Finding the pressure at which VReTe3S (P3m1) reaches a given mean nearest-neighbour distance

Which pressure gives VReTe3S (P3m1) a mean nearest-neighbour distance of 2.5750 Å, within 0.0009 Å? Runs with r2SCAN+D3(BJ) in VASP settle the question. Calculations are available only at the following settings: 0, 1, 2, 3 and 4 GPa.

The run at 3 GPa comes first and gives 2.5659 Å.
Because pressure usually brings the atoms closer together and the value so far is too low, 2 GPa is the setting to try next. It gives 2.5702 Å.
A straight line through the two latest runs gives about 0.9 GPa. Rounded to the nearest setting, 1 GPa, the run yields 2.5751 Å.
The value falls inside the tolerance around the target, 2.5750 Å, and the search ends.